### Search over biaxial strain in the (100) plane for the target strain normal to the plane of NbFePb2O6 (P4/mmm)

For NbFePb2O6 (P4/mmm), we vary the biaxial strain in the (100) plane and calculate the strain normal to the plane with SevenNet-0 in SevenNet 0.13.0 until it meets -0.7 %, within 0.1 %. Only the settings -1, -0.5, +0.5 and +1 % are available for runs.

A first run at -0.5 % returns 0.3 %.
Because a crystal that is stretched in a plane usually gets thinner across it, a result that is too high points to +0.5 % as the next setting. That run gives -0.3 %.
The last two runs, joined by a straight line, point to roughly +1.17 %. At +1 %, the nearest available setting, the result is -0.7 %.
That is within the tolerance, which ends the search after three runs.